Adjusting share of P replaced by Sb to set the band gap of ZnSnP2 (I-42d)

Target: a band gap of 0.258 eV (tolerance 0.030 eV) for ZnSnP2 (I-42d), adjusted through the share of P replaced by Sb. Method: r2SCAN, the unnamed code. The computed settings are restricted to 0, 25, 50, 75 and 100 %.

A first run was made at 100 %. It gives 0.175 eV. An end setting was used first and its value is too low. Only one side is left to search, and 50 % comes next, with 0.533 eV. The target lies between the results at 50 % and 100 %, so the next run was made at 75 %, which gives 0.261 eV. The deviation from the target of 0.258 eV is within the tolerance, and the search ends after three runs.